This section follows a search for the biaxial strain in the (0001) plane that brings the mean nearest-neighbour distance of NaLiBrCl (R3m) to 2.7773 Å, with a tolerance of 0.0040 Å, based on PBE runs in the unnamed plane-wave code. Runs are available at -3, -1.5, 0, +1.5 and +3 % and at no other settings, which means the setting in question can only be one of these.

The initial run is made at 0 % and gives 2.7449 Å. It is known that stretching a crystal usually moves its atoms apart. With the current value too low, this pointed the search toward +1.5 %, and the run there gave 2.7668 Å. The change went the right way but fell short, and a run further along, at +3 %, yields 2.7891 Å. The search ended without a setting inside the tolerance. Between the neighbouring settings +1.5 % and +3 %, the results bracket 2.7773 Å, yet both miss it by too much. The closest is +1.5 % with 2.7668 Å, while linear interpolation places the target near +2.2 %.